### Tuning the strain normal to the plane of SrNb2PbO6 (P4/mmm) by biaxial strain in the (001) plane

Goal: find the biaxial strain in the (001) plane that brings the strain normal to the plane of SrNb2PbO6 (P4/mmm) to -1.2 % within 0.1 %, using PET-OMAD-S calculations in UPET. I can run the calculation at -2.4, -1.2, +1.2 and +2.4 % and at no other setting.

Starting point: -1.2 %, with a result of 0.7 %.

It is known that a crystal that is stretched in a plane usually gets thinner across it. The value I have is too high, so I stepped to +2.4 % on the appropriate side and obtained -1.2 %.

This value is acceptable, and I stopped the search.